Here we look for a crystal with a density of states near the Fermi level of 0.338 states/eV per atom, within 0.006 states/eV per atom, among 8 crystals of space group I4_1/amd. One candidate at a time is calculated with PBE+D3(BJ) using CP2K. Since the mean nearest-neighbour distance of each candidate was calculated earlier, we can list it right away:

| candidate | mean nearest-neighbour distance (Å) |
|---|---|
| Sn2C | 2.3221 |
| Sn2N | 2.3268 |
| Sn | 3.0555 |
| Ge | 2.6720 |
| Sn2P | 2.7876 |
| Si | 2.4585 |
| HgBr | 2.8550 |
| Sn2O | 2.4424 |

For crystals of space group I4_1/amd, earlier results show a common pattern: when the mean nearest-neighbour distance is larger, the density of states near the Fermi level is mostly higher as well. Let's use that to pick candidates.

1. The first candidate is Sn2O, and its density of states near the Fermi level comes out as 0.245 states/eV per atom.
2. That falls short, so the next candidate is Ge, with a larger mean nearest-neighbour distance of 2.6720 Å. Its result is 0.400 states/eV per atom.
3. That is too high, so next is a crystal with a smaller mean nearest-neighbour distance: Si, at 2.4585 Å. It gives 0.342 states/eV per atom.

Here we have found the crystal we wanted, after three runs.